At which biaxial strain in the (001) plane does the band gap of Al2GaInN4 (Cm) reach 1.75 eV, within 0.01 eV? Runs with PBE in Quantum ESPRESSO answer this. The choice is limited to -1.6, -0.8, 0, +0.8 and +1.6 %, since calculations are possible at these settings and at no others.

First, −1.6 %: the run gives 1.81 eV. The search began at the limit of the available settings, and the result there was too high. With only one direction left open, the next run took 0 % and returned 1.77 eV. By a straight line through the last two runs, the target lies at about +0.80 %. Taking the nearest setting, +0.8 %, the result is 1.75 eV. This is within the tolerance. The search is complete after three runs.